I looked for a crystal among 10 crystals that contain zinc with a band gap of 3.6 eV, give or take 0.1 eV. Each candidate was calculated in turn with PBE in CP2K 2026.2.

Known mean atomic mass of the candidates:

| candidate | mean atomic mass (u) |
|---|---|
| MgZnO2 (P-4m2) | 30.42 |
| LiZnAsO4 (I-4) | 30.18 |
| ZnCdF4 (I4_1/amd) | 42.30 |
| ZnBi2O6 (Pmn2_1) | 64.37 |
| Na4ZnTe2Cl2 (I4/mmm) | 53.72 |
| Zn3TeSeS (P3m1) | 72.46 |
| KZnF3 (cubic perovskite) | 32.29 |
| CaZn2 (P6_3/mmc) | 56.95 |
| MgZnSi2N4 (P2_1) | 25.24 |
| ScZnTlC2 (P-4m2) | 67.75 |

I chose the next candidate using a trend from earlier results for crystals that contain zinc: where the mean atomic mass is higher, the band gap is mostly smaller.

For ScZnTlC2, the first one I calculated, the band gap is 0.0 eV. Below the target, so I went to a lower mean atomic mass. LiZnAsO4 (30.18 u) gives 2.9 eV. That is too low, so next is a crystal with a lower mean atomic mass: MgZnSi2N4, with 25.24 u. It gives 3.6 eV. This is the crystal I was looking for, so the search ends here.